Our question is which of 15 crystals of space group P3m1 that contain nitrogen has a band gap of 1.9 eV, allowing a tolerance of 0.2 eV. We calculate the band gap with SCAN in GPAW 26.7.0, one candidate after another. The structures used here were not relaxed with the same method but had been relaxed beforehand with PBEsol. Before calculating anything, we collect the known mean atomic mass of every candidate in a table.

```
candidate  mean atomic mass (u)
AlGaPN                    35.42
AlBN2                     16.45
Ga3P2N                    47.52
ScAlGaN3                  30.61
YGaN2                     46.66
GaIn2N3                   56.90
GaIn2BN4                  45.78
GaBN2                     27.14
Al3P2N                    26.15
Y2GaN3                    48.26
ScAlN2                    24.99
ZnSiN2                    30.37
InBN2                     38.41
AlIn2N3                   49.77
YScGaN3                   40.93
```

We can let earlier results guide the search. Among crystals of space group P3m1 that contain nitrogen, those with a higher mean atomic mass have mostly shown a smaller band gap.

1. We begin with YGaN2, whose band gap comes out as 1.2 eV.
2. This is too low, so we next try a crystal with a lower mean atomic mass: YScGaN3, whose mean atomic mass is 40.93 u. It gives 1.2 eV.
3. To bring the value up toward the target, we pick a crystal with a lower mean atomic mass, namely InBN2 with 38.41 u. It yields 1.1 eV.
4. Contrary to the rule, InBN2 takes us further from the target. Clearly the mean atomic mass alone does not decide the outcome, so we carry on. To bring the value up toward the target, we pick a crystal with a lower mean atomic mass, namely ScAlGaN3 with 30.61 u. It yields 1.8 eV.

So this is the crystal we were looking for, with a result close enough to 1.9 eV. The search took four runs.